# How the pressure sets the band gap of Cs3AuTe (P6_3/mmc)

Our target is a band gap of 1.4 eV for Cs3AuTe (P6_3/mmc), within 0.1 eV, and the setting to vary is the pressure. Each run is a PBEsol calculation in VASP. Only certain settings are open to the calculations here, namely 0, 1, 2 and 4 GPa.

At 0 GPa, the starting point, the result is 2.0 eV. The search began at an extreme setting, and the result came out too high. That leaves settings on one side only. Trying 2 GPa next gives 1.4 eV. That is within the tolerance, so the search stops here.